**The formation energy of crystals that contain mercury and the search for a target value**

The task was to find which of 12 crystals that contain mercury had a formation energy of -0.35 eV/atom, within 0.03 eV/atom. The formation energy was calculated with PBEsol in VASP for one candidate at a time. The table below gives the mean atomic mass of every candidate, which was known before the search.

```
candidate,structure,mean atomic mass (u)
Zn2CdHgTe4,R3m,119.27
MgHgAsBr,R3m,94.93
HgZnTe2,P4/mmm,130.29
Mg3Zn3Hg4Te6S4,Pm,98.26
Hg2TeS,R-3m,140.21
Hg4TeS3,Cm,128.27
ZnHg4Se3S2,Imm2,116.88
MgHg3O4,P3m1,86.26
Hg2SeS,P3m1,128.05
RbHg2AsSe,I-4m2,128.11
CuHgPt2,Heusler,163.57
MgZn2HgSe2S2,Ima2,72.21
```

Earlier results for crystals that contain mercury showed that those with a higher mean atomic mass mostly had a higher formation energy, and this was used to guide the choice of candidates.

1. The first candidate was Hg2TeS, with a calculated formation energy of -0.03 eV/atom.
2. To bring the value down, a candidate with a lower mean atomic mass was needed. The choice was Mg3Zn3Hg4Te6S4, at 98.26 u, and its result was -0.44 eV/atom.
3. From a straight line through the last two results, the target corresponded to a mean atomic mass of about 107.47 u. Among the candidates left, ZnHg4Se3S2 was nearest at 116.88 u. Its result was -0.29 eV/atom.

After three runs, the search ended without a match. Based on the results so far and the rule that guided the search, the wanted crystal should have had a mean atomic mass between 98.26 u and 116.88 u, but none of the untried candidates fell in that range. The closest result was that of ZnHg4Se3S2, at -0.29 eV/atom.